The question was which of 11 crystals that contain aluminium had a band gap of 7.529 eV, within 0.300 eV. The band gap was calculated for one candidate at a time with HSE06 in VASP. Before these calculations, all structures had been relaxed with PBE.

The candidates are listed below with their known mean atomic mass.

| candidate | mean atomic mass (u) |
|---|---|
| ScAlGaInN4 (Pm) | 39 |
| AlHO2 (Pnma) | 15 |
| La2LuAlO6 (P4/mmm) | 58 |
| LaLuAl2O6 (Pmma) | 46 |
| NaAlSi2O6 (C2/c) | 20 |
| AlAs (rock salt) | 51 |
| AlNO4 (P3_221) | 17 |
| ScAl3O6 (P-3m1) | 22 |
| InAlSb2 (R3m) | 96 |
| ScAlO3 (R-3c) | 24 |
| TaAlSi2O8 (I-4m2) | 33 |

Earlier results for crystals that contain aluminium showed that those with a higher mean atomic mass mostly had a smaller band gap, and this guided the choice of candidates. The search began with ScAlO3, which gave 5.736 eV. The value lay below the target, so AlHO2, with a lower mean atomic mass (15 u), followed. It gave 7.375 eV. The search ended here, since this was the crystal that had been sought.